This protocol describes a search through 10 crystals of space group Pm for a maximum zone-centre phonon frequency without LO shift of 684.7 cm⁻¹, within 20.0 cm⁻¹. The candidates are calculated one by one with UPET 0.3.1 at the PET-OMat-S level. We begin from values obtained in earlier calculations. The mean nearest-neighbour distance of each candidate is shown below.

| candidate | mean nearest-neighbour distance (Å) |
|---|---|
| Ca2ZnGe3H2 | 2.08 |
| NiOs3Sb3As5 | 2.51 |
| Zr3CoNi4Si4 | 2.42 |
| CrMo3CN3 | 2.12 |
| CoIr | 2.55 |
| AlIn3Sb3As | 2.72 |
| Al2Ga4P3N3 | 2.07 |
| Ti2Ta2Si3Ge | 2.67 |
| CoRh | 2.53 |
| Al4TeSeS2 | 2.39 |

Earlier results for crystals of space group Pm show that those with a larger mean nearest-neighbour distance mostly have a lower maximum zone-centre phonon frequency without LO shift. This guides the choice of the next candidate.

The first candidate is Ca2ZnGe3H2. Its maximum zone-centre phonon frequency without LO shift comes out as 1241.8 cm⁻¹. Too high. The next candidate should have a larger mean nearest-neighbour distance, so we take CoRh, whose mean nearest-neighbour distance is 2.53 Å. Result: 255.6 cm⁻¹. Joining the two latest results by a straight line, we expect the target near a mean nearest-neighbour distance of 2.33 Å. We take Al4TeSeS2, whose mean nearest-neighbour distance of 2.39 Å is nearest, and obtain 444.5 cm⁻¹. The result is below the target. We therefore choose a candidate with a smaller mean nearest-neighbour distance, namely CrMo3CN3 (2.12 Å), and obtain 672.9 cm⁻¹. That meets the target of 684.7 cm⁻¹, so the search stops with this crystal.